The question was which of 10 crystals of the Cu3Au type has a lattice parameter a of 3.8558 Å, within 0.0090 Å. We calculated the lattice parameter a for one candidate at a time with TPSS in VASP. We used the known mean atomic mass of the candidates, listed here.

| candidate | mean atomic mass (u) |
|---|---|
| VRu3 | 89 |
| Cu3Ag | 75 |
| FePd3 | 94 |
| TiIr3 | 156 |
| VAu3 | 160 |
| TiCu3 | 60 |
| NbRu3 | 99 |
| AgPt3 | 173 |
| VRh3 | 90 |
| Ti3Zn | 52 |

The choice followed earlier results for crystals of the Cu3Au type, in which a higher mean atomic mass was mostly accompanied by a larger lattice parameter a.

First calculated was TiCu3, with a lattice parameter a of 3.7426 Å. Too low. The next candidate, NbRu3, had a higher mean atomic mass of 99 u and came out at 3.8820 Å. The value was above the target. We moved to a lower mean atomic mass and took VRu3 (89 u), which gave 3.7773 Å. A linear estimate gave about 96 u for the mean atomic mass. The closest candidate left was FePd3, with 94 u, and it came out at 3.8552 Å. The result was within the tolerance, and the search ended with this crystal.